Hunting for a particular transverse speed of sound among crystals that contain hafnium

Calculations with SevenNet-0 in SevenNet 0.13.0, made one candidate at a time, are used to find which of 8 crystals that contain hafnium reaches a transverse speed of sound of 3.263 km/s, within 0.030 km/s. The candidates and their known values of mean atomic mass are these:

\begin{tabular}{lrr}
\hline
candidate & structure & mean atomic mass (u) \\
\hline
Zr3Hf2N5 & I4/mmm & 70.07 \\
ZrHfW2C4 & C2/m & 85.68 \\
HfTi2NbO8 & Cmm2 & 41.26 \\
HfSiGePbO8 & P-1 & 51.20 \\
HfAg3 & Cu3Au type & 125.53 \\
HfTa3C4 & Pm-3m & 96.17 \\
ZrHf2NbN4 & P2/m & 74.64 \\
KSrHfBiO6 & P4\_2/mmc & 61.02 \\
\hline
\end{tabular}

Looking at earlier results for crystals that contain hafnium, a higher mean atomic mass generally comes with a lower transverse speed of sound. This trend, limited to crystals that contain hafnium, shapes the search. First up is ZrHfW2C4: its transverse speed of sound comes out at 2.647 km/s. That is too low, so the next candidate should have a lower mean atomic mass: KSrHfBiO6, with 61.02 u. It gives 3.397 km/s. From the last two results, the linear estimate is a mean atomic mass of about 65.43 u. Zr3Hf2N5 comes nearest among those not yet tried, with 70.07 u, and gives 3.194 km/s. That brings the search to a close, empty-handed. Both the rule used to pick candidates and the results in hand indicate that the crystal sought would have a mean atomic mass in the range from 61.02 u to 70.07 u. There is, though, no candidate yet to be tried within that range. Across all three runs, the nearest figure was 3.194 km/s, for Zr3Hf2N5.